Which of 10 crystals of space group I4/m has a transverse speed of sound of 3.644 km/s, within 0.200 km/s? To find out, we calculate the transverse speed of sound of one candidate after another with PBEsol in VASP.

The following table lists the volume per atom of each candidate, taken from earlier calculations.

| candidate | volume per atom (Å³) |
|---|---|
| Sc4InN5 | 11.5 |
| ScAg4 | 17.2 |
| Sc4AlN5 | 10.7 |
| Sc4GaN5 | 10.9 |
| Ni4Mo | 11.2 |
| Tl2TeS4 | 26.5 |
| ScAu4 | 17.2 |
| In2Te5 | 33.2 |
| YIn4N5 | 12.9 |
| Pt4Mo | 14.9 |

For crystals of space group I4/m, previous results indicate that the transverse speed of sound is mostly lower where the volume per atom is larger. This trend is used to choose candidates. For Sc4GaN5, the first crystal calculated, the result is 5.389 km/s. Since the value is too high, the next candidate is ScAg4, with a larger volume per atom of 17.2 Å³. Its result is 2.187 km/s. A straight line through the last two results places the target at a volume per atom of about 14.3 Å³. The closest remaining candidate is Pt4Mo (14.9 Å³), which gives 2.560 km/s. To bring the value up, we go to a smaller volume per atom. The candidate Sc4InN5, at 11.5 Å³, gives 5.181 km/s. From a linear estimate through the last two results, the target lies near a volume per atom of 13.5 Å³. The closest remaining candidate is YIn4N5, at 12.9 Å³, which gives 3.553 km/s. It matches the target of 3.644 km/s within the tolerance, and the search stops after five runs.